**Biaxial strain in the (001) plane as a control of the Fermi velocity in TiSi (Cmmm)**

We determine the biaxial strain in the (001) plane at which the Fermi velocity of TiSi (Cmmm) reaches 4.118 ×10⁵ m/s, within 0.010 ×10⁵ m/s, using PBEsol calculations in VASP 6.6.1. Calculations are available only at 0, +0.75, +1.5 and +2.25 %.

Starting at 0 %, we obtain 4.365 ×10⁵ m/s. The first run sat at the edge of the available settings and exceeded the target. The search therefore moved inward to +1.5 %, where the result was 4.208 ×10⁵ m/s.

A straight line through the last two runs reaches the target at about +2.36 %. The nearest available setting, +2.25 %, gives 4.119 ×10⁵ m/s. The target of 4.118 ×10⁵ m/s is thus met within the tolerance, and the search stops here.

The runs described above are listed below in the order in which they were made.

\begin{tabular}{lr}
\hline
strain (\%) & mean Fermi velocity (×10⁵ m/s) \\
\hline
0 & 4.365 \\
1.5 & 4.208 \\
2.25 & 4.119 \\
\hline
\end{tabular}